## Searching crystals of four elements for a given maximum zone-centre phonon frequency without LO shift

The task is to find, among 14 crystals of four elements, one with a maximum zone-centre phonon frequency without LO shift of 362.2 cm⁻¹ ± 20.0 cm⁻¹. The candidates are calculated one after another with PBEsol in VASP. The table below gives the volume per atom of every candidate, taken from earlier calculations.

| candidate | structure | volume per atom (Å³) |
|---|---|---|
| Li5GaTeN2 | P4/mmm | 15.437 |
| InTlBrCl | P4mm | 27.940 |
| NaYSO | P3m1 | 24.906 |
| LiZnPTe4 | I-4 | 30.235 |
| AlFePdRh | Pmmm | 13.361 |
| BeCd3Se2S2 | Cmm2 | 23.240 |
| Hf2TiC2N | P3m1 | 11.245 |
| LaMg2SbO6 | R-3 | 12.892 |
| BeAg2GeS4 | I-42m | 19.185 |
| HfSiGe2O8 | Cmmm | 9.748 |
| Sr2ZrSnO6 | Fm-3m | 13.749 |
| CsLiTa2O6 | P4/mmm | 12.947 |
| Ca2TiSnO6 | I4/m | 11.822 |
| Mg6WSO12 | R-3 | 10.142 |

For crystals of four elements, earlier results suggest that a larger volume per atom usually comes with a lower maximum zone-centre phonon frequency without LO shift, so the choice follows that trend.

The search begins with Hf2TiC2N, and the result is 673.0 cm⁻¹. The result is above the target. The next candidate should have a larger volume per atom, and BeAg2GeS4 (volume per atom 19.185 Å³) gives 559.3 cm⁻¹. This is too high, so a crystal with a larger volume per atom is taken next: NaYSO, with 24.906 Å³. It gives 660.5 cm⁻¹. The result for NaYSO departs from the expected trend and takes the value away from the target, so the volume per atom cannot be all that matters. The search continues. A candidate with a larger volume per atom should bring the value down. The next one is LiZnPTe4, whose volume per atom is 30.235 Å³, and it gives 353.3 cm⁻¹. This matches the target of 362.2 cm⁻¹ within the tolerance. The crystal sought has been found.